We look for the biaxial strain in the (001) plane that gives Mo4Te5S3 (Pm) a band gap of 0.510 eV, to within 0.020 eV, using LDA in SIESTA. The structures come from an earlier relaxation with PBE+D3(BJ), a different method from the one used here. The setup allows runs at -1.5, 0, +1.5 and +3 % and at no other settings.

Starting point +3 %. Result: 0.229 eV. The first run uses a setting at the edge of the range and falls short. With settings left on one side only, the search moves to +1.5 %, which yields 0.443 eV. Right direction, too short a step. The next run at -1.5 % gives 0.569 eV. From the last two runs a straight line gives roughly -0.1 %. We take 0 % as the nearest setting. Result: 0.523 eV. That is within the tolerance. The search takes four runs in total.